Screening crystals with the rock-salt structure by elastic constant C11

Among 11 crystals with the rock-salt structure, one with an elastic constant C11 of 343.83 GPa is sought. The tolerance is 10.00 GPa. Candidates are calculated one after the other with PET-OMat-S in UPET 0.3.1.

The table below shows the mean nearest-neighbour distance for each candidate. These values come from earlier calculations.

```
candidate	mean nearest-neighbour distance (Å)
YSe	2.8845
LaS	2.9393
HfAs	2.7097
HfN	2.2669
HfP	2.6181
InTe	3.1463
SnS	2.9242
PbSb	3.1843
PbTe	3.2863
ZrO	2.3020
ScTe	2.9483
```

Among crystals with the rock-salt structure, a larger mean nearest-neighbour distance mostly goes with a lower elastic constant C11. Earlier results show this. The choice of candidate follows from it.

First candidate: LaS. The calculation gives 182.89 GPa. This lies below the target. The search moves to a smaller mean nearest-neighbour distance. The candidate is HfP (2.6181 Å), and it gives 342.74 GPa. The match is found. The search ends here, after two runs.